This memo describes a search among 14 crystals of space group P-6m2 for a crystal whose maximum atomic spin moment is 1.74 μB, within 0.20 μB. Each candidate is calculated in turn with PBE in CP2K. The calculations were performed on crystal structures previously relaxed with PBEsol.

Previous calculations provide the density of states near the Fermi level for all candidates, summarised here.

| candidate | DOS within 0.2 eV of the Fermi level (states/eV per atom) |
|---|---|
| MnGa2SiO6 | 0.13 |
| CrMoN2 | 0.61 |
| MnGa2PbO6 | 0.14 |
| Ca3TiAs2C | 1.05 |
| Ti2VCo2Ge | 1.42 |
| Ru4SiGe | 1.23 |
| Mn2AlAs3 | 0.55 |
| MnGa2SnO6 | 0.22 |
| CoRu3 | 0.86 |
| Nb4CrN5 | 0.29 |
| Fe2AsBr | 1.05 |
| Sc2CoSnO6 | 0.21 |
| VAlHN2 | 0.19 |
| Co2Pd2SiGe | 0.65 |

Since earlier results for crystals of space group P-6m2 mostly pair a higher density of states near the Fermi level with a smaller maximum atomic spin moment, the density of states near the Fermi level of each candidate serves as a guide to its maximum atomic spin moment. The search begins with VAlHN2. Its maximum atomic spin moment is 0.92 μB. Since the value is too low, the next choice is MnGa2SiO6, with a lower density of states near the Fermi level of 0.13 states/eV per atom. The result is 4.33 μB. The result is above the target. We therefore move to a crystal with a higher density of states near the Fermi level, namely MnGa2PbO6 (0.14 states/eV per atom), which gives 3.90 μB. The search stops here. Based on the results collected and the rule used for the search, the crystal we are looking for should have a density of states near the Fermi level between 0.14 states/eV per atom and 0.19 states/eV per atom, but no candidate that has not yet been tried lies in that interval. The nearest value found was 0.92 μB, for VAlHN2.